Which of 16 crystals that contain silicon has a maximum zone-centre phonon frequency without LO shift of 823 cm⁻¹, within 30 cm⁻¹? You calculate the maximum zone-centre phonon frequency without LO shift for one candidate at a time with MACE-MPA-0 in MACE. We start from known values. The next table gives the mean nearest-neighbour distance of each candidate from earlier work.

| candidate | structure | mean nearest-neighbour distance (Å) |
|---|---|---|
| Zr3Si3N8 | C2 | 1.813 |
| ZrMoSi4 | P2 | 2.580 |
| SiGeO4 | P6_3 | 1.647 |
| CoPt5Si2Ge | Pm | 2.400 |
| Mg3ZnSi2O8 | R-3m | 1.800 |
| SiSnS4 | P2 | 2.226 |
| SiGe5N8 | R-3m | 1.921 |
| CoNiSiGe | Pmc2_1 | 2.310 |
| Ta10Si3Ge3 | Fmm2 | 2.603 |
| SrSi2 | CdI2 type | 2.673 |
| ZnSiH2O4 | Pm | 1.372 |
| HfNb2VSi8 | Imm2 | 2.507 |
| VSi4C5 | R3m | 1.904 |
| LaTaSi2O8 | I-4m2 | 1.757 |
| Si3N4 | P6_3/m | 1.742 |
| ZrNi2PtSi4 | Pm | 2.371 |

Past results for crystals that contain silicon guide the search. In these crystals a larger mean nearest-neighbour distance mostly means a lower maximum zone-centre phonon frequency without LO shift. First you compute LaTaSi2O8 and get 1001 cm⁻¹. The result lies above the target. You move to a larger mean nearest-neighbour distance and pick VSi4C5 (1.904 Å), which yields 830 cm⁻¹. The value is close enough to 823 cm⁻¹, so this crystal is the answer.